The task is to find, among 12 crystals that contain mercury, a crystal whose maximum zone-centre phonon frequency without LO shift is 325 cm⁻¹ within 10 cm⁻¹. Each candidate is computed in turn with PBE+D3(BJ) in Quantum ESPRESSO. Already available for each candidate is its mean atomic mass, as listed here.

```
candidate           mean atomic mass (u)
HgH4C4N2Cl2 (C2/m)                    27
LiHg (CsCl type)                     104
Cs2HgSe (Heusler)                    136
HgPbTeSe (P6_3mc)                    154
HgS (P3_221)                         116
HgPbSe2 (R3m)                        141
Hg3SeS2 (C2)                         124
HgF2 (fluorite)                       80
Cs2HgTe (Heusler)                    149
HgI2 (P4_2/nmc)                      151
CdHgI2Br2 (Pmm2)                     121
CdHgBr4 (P-4m2)                      105
```

Among crystals that contain mercury, earlier results show that the maximum zone-centre phonon frequency without LO shift is mostly lower where the mean atomic mass is higher. This rule guides the search.

The first candidate is Cs2HgSe, whose maximum zone-centre phonon frequency without LO shift comes out as 78 cm⁻¹.

To bring the value up, the next candidate has a lower mean atomic mass: Hg3SeS2 (124 u). It returns 323 cm⁻¹.

Here we have found the crystal in question, and no further run is needed.